**Finding the shear strain between [110] and [001] that gives LaAlO3 (cubic perovskite) a chosen minimum direct gap**

Using r2SCAN in Quantum ESPRESSO, we look for the shear strain between [110] and [001] that brings the minimum direct gap of LaAlO3 (cubic perovskite) to 3.91 eV, with a tolerance of 0.01 eV. For the geometry, we relied on structures that had already been relaxed with PBE. The available settings are limited to 0, +0.75, +1.5 and +2.25 %.

Starting at 0 %, the result is 4.01 eV.

The first run already used a setting at one end of the range, and its result came out too high. That leaves only the settings on one side, so the next run uses +1.5 %, which gives 3.95 eV.

A linear estimate from the last two runs points to about +2.50 %. The nearest setting we can use is +2.25 %, and it gives 3.91 eV.

This lies within the tolerance around the target of 3.91 eV, and the search stops after three runs.